Out of 12 crystals that contain lithium, we want the one with an effective electron mass of 0.40 mₑ, give or take 0.06 mₑ. Each candidate gets its own PBEsol run in VASP.

Here is what earlier calculations give for the minimum direct gap of each candidate.

```
candidate,structure,minimum direct gap (eV)
LiClO4,Cmcm,6.1
Li2ZrSeO6,R3,2.7
KLiTe,P4/nmm,2.5
Li3NbS4,P-43m,3.1
Li12Ga4SO11,Amm2,1.8
LiH,rock salt,2.7
Na2Li2SO,R-3m,1.8
NaLiCu2Se2,Immm,0.8
KLiCu2Te2,P-3m1,0.8
LiTa2CuO6,R3,1.1
LiLaW2O8,I-4,4.1
LiHf2InO6,R3,4.1
```

We look at earlier results for crystals that contain lithium. Those with a larger minimum direct gap mostly show a larger effective electron mass. So we choose with that in mind. Let's begin with Li2ZrSeO6. We get 0.86 mₑ. That's above the target. We go for a smaller minimum direct gap: Li12Ga4SO11, with 1.8 eV. Result: 0.50 mₑ. The value is too high, so we move to a smaller minimum direct gap. We take LiTa2CuO6 (1.1 eV) and get 0.82 mₑ. The result for LiTa2CuO6 moved away from the target. That goes against the rule of thumb. So the minimum direct gap isn't all that counts. We keep going. As the result was above the target, the next candidate needed a smaller minimum direct gap. NaLiCu2Se2, with 0.8 eV, gave 0.37 mₑ. That is close enough to 0.40 mₑ. We are done after four runs.